The task was to set the strain along [001] under uniaxial stress so that ZrMo2O8 (C2/m) had a band gap of 2.907 eV, within 0.003 eV. Calculations with rev-vdW-DF2 in VASP answered it. We could run the calculations at -1.6, -0.8, 0, +0.8 and +1.6 % and at no other settings.

The search began at 0 %, which gave 2.921 eV. This was too high. With one run only, the direction was unknown. A run at −1.6 % gave 2.899 eV.

A straight line through the last two runs reached the target at about −1.02 %. The nearest available setting was −0.8 %. It gave 2.906 eV. The result was close enough to the target of 2.907 eV. The search ended after three runs.

Here is the full record of runs, from first to last.

| strain (%) | band gap (eV) |
|---|---|
| 0 | 2.921 |
| −1.6 | 2.899 |
| −0.8 | 2.906 |